### A target density among crystals of space group R3m

Out of 13 crystals of space group R3m, one is sought whose density equals 5.2 g/cm³ within 0.1 g/cm³. The density is computed candidate by candidate with PBE+D3(BJ) in CP2K 2026.2. For each candidate the mean atomic mass is known in advance, as listed below.

| candidate | mean atomic mass (u) |
|---|---|
| GeSnP2 | 63 |
| InBSbN | 65 |
| InBSbAs | 81 |
| AlGaO3 | 29 |
| InBSbP | 70 |
| ZnGeAs2 | 72 |
| Al2CuS4 | 35 |
| Ga6InSb4As3 | 89 |
| HgZnTe2 | 130 |
| BiSbS3 | 85 |
| AlAgAu5Sn | 155 |
| Ga2In5SbAs6 | 92 |
| HgPbTeSe | 154 |

Among crystals of space group R3m, the mean atomic mass and the density mostly rise together, according to earlier results. The search uses this relation.

The first candidate is Ga2In5SbAs6. Its density comes out as 5.4 g/cm³. The target lies below this value. The next crystal should have a lower mean atomic mass, and Ga6InSb4As3, at 89 u, is chosen. Its result is 5.4 g/cm³. The result is above the target. Moving to a lower mean atomic mass leads to BiSbS3, whose mean atomic mass is 85 u. The calculation gives 5.8 g/cm³. The rule of thumb fails for BiSbS3, whose result lies further from the target. Other factors besides the mean atomic mass must play a role. The search proceeds. Since the result is too high, a candidate with a lower mean atomic mass is chosen. ZnGeAs2 has a mean atomic mass of 72 u and gives 5.2 g/cm³. This crystal meets the target of 5.2 g/cm³ within the tolerance. Four runs were needed in total.